The question for TiRu (CsCl type) is at which pressure its mean nearest-neighbour distance reaches 2.6494 Å, within 0.0008 Å. We answer it with r2SCAN calculations in the unnamed code. We can run the calculations at 0, 1.5, 3 and 4.5 GPa and at no other settings.

Starting point: 4.5 GPa, which gives 2.6391 Å. So far the result is too low. We know that pressure usually brings the atoms closer together, so that points to 3 GPa as the next setting. It gives 2.6444 Å. A straight line through the last two runs reaches the target at about 1.6 GPa. The nearest available setting is 1.5 GPa, which gives 2.6500 Å. Good enough: it is inside the tolerance band around 2.6494 Å, so no further runs are needed.